Sought: the biaxial strain in the (0001) plane that brings the mean nearest-neighbour distance of ZnCd5Se3S3 (P3m1) to 2.508 Å, within 0.001 Å. Each run uses Stillinger-Weber in LAMMPS. Runs are restricted to -1, -0.5, 0, +0.5 and +1 %, and the search is confined to these settings.

A first run at -1 % yields 2.497 Å. It is known that stretching a crystal usually moves its atoms apart. Because the current value is too low, the next run used -0.5 % and obtained 2.503 Å. By a straight line through the last two runs, the target lies at about -0.08 %. Taking the nearest setting, 0 %, the result is 2.507 Å. That result is within the tolerance, and the search stops after three runs.